Target: an in-plane stress of −1.0 GPa ± 0.2 GPa for TiTa (Cmmm). Parameter varied: biaxial strain in the (010) plane. Method: PBE, VASP. Only the settings -1, -0.5, +0.5 and +1 % are available for the calculations.

Run 1, at +1 %, gives 1.8 GPa. The current result is too high. It is known that more stretching needs more tensile stress, so the search moves to −0.5 %, where the value is −1.0 GPa. That lies within the tolerance, and no further runs are needed.